**Biaxial strain in the (001) plane and the strain normal to the plane of Zr2SiGeS2 (P-4m2)**

Calculations with PBEsol in VASP 6.6.1 were used to find at which biaxial strain in the (001) plane the strain normal to the plane of Zr2SiGeS2 (P-4m2) came to 0.5 %, within 0.1 %. Only -1.6, -0.8, +0.8 and +1.6 % were available as settings for the runs.

A first run was made at +1.6 %, giving -0.9 %. The value so far was too low. Since a crystal that is stretched in a plane usually gets thinner across it, the next run used -0.8 %, which gave 0.5 %. Since this lay within the tolerance, the search was complete.